Matching a desired effective electron mass within crystals of three elements

Among 15 crystals of three elements, the one with an effective electron mass of 0.43 mₑ, within 0.02 mₑ, was sought. The effective electron mass was calculated for one candidate at a time with r2SCAN in VASP. Prior to these calculations, the structures were relaxed with PBE. The following table gives the band gap of the candidates, taken from earlier calculations.

```
candidate         structure  band gap (eV)
LaH3O3               P6_3/m            4.2
LuAlO3                  R3c            6.0
Al4N3F3                  C2            3.5
TaInO4                 P2/c            4.0
Zn3CdO4                  Cm            0.7
AlTlH4               P4/mmm            0.4
Cd5HgTe6               P3m1            0.6
Hf2GeO6                C222            4.8
Hf2GeO6                Immm            1.2
HfGeO3                 Amm2            2.8
YGaN2                  R-3m            2.1
AlGa4P5                 R3m            1.9
CaSnO3     cubic perovskite            2.1
Ge2CO6                   C2            4.0
NbGaO4                 Cmmm            2.0
```

The selection was guided by earlier results for crystals of three elements, in which a larger band gap is mostly accompanied by a larger effective electron mass.

1. A value of 0.56 mₑ was obtained for the first candidate, HfGeO3.
2. As the value exceeded the target, AlGa4P5, whose band gap is smaller at 1.9 eV, was calculated next and gave 0.35 mₑ.
3. This result is too low, so a candidate with a larger band gap was taken next: YGaN2, with a band gap of 2.1 eV. It gave 0.44 mₑ.

The search was accordingly concluded, this crystal being the one that was looked for.